# Search for the biaxial strain in the (001) plane at which TaReMo2P4 (Pmm2) reaches a target in-plane stress

The in-plane stress of TaReMo2P4 (Pmm2) is to reach -3.85 GPa, within 0.80 GPa, by choice of the biaxial strain in the (001) plane. Runs use PET-MAD-S 1.6 in UPET. Calculations can be run at -2, -1, +1 and +2 % only.

First run at -2 %: -9.02 GPa.
So far the result is too low, and because more stretching needs more tensile stress, the search moves to +1 %: 3.92 GPa.
The last two runs, joined by a straight line, put the target at about -0.8 %. The run at -1 %, nearest available, gives -4.24 GPa.
That is close enough to the target, so the search stops here.